The lattice parameter c of Y2ScAlO6 (P-6m2) was to be brought to 11.658 Å, within 0.010 Å, by choosing the pressure. Each run used PBEsol in VASP. Runs were possible only at 0, 3, 6 and 9 GPa.

The first run, at 0 GPa, gave 11.732 Å. The value so far was too high. Since pressure usually shortens the lattice parameters, the next run used 6 GPa, which gave 11.596 Å. The last two results, joined by a straight line, pointed to about 3.3 GPa. The nearest setting was 3 GPa, which gave 11.662 Å. This was within the tolerance, and the search for 11.658 Å ended after three runs.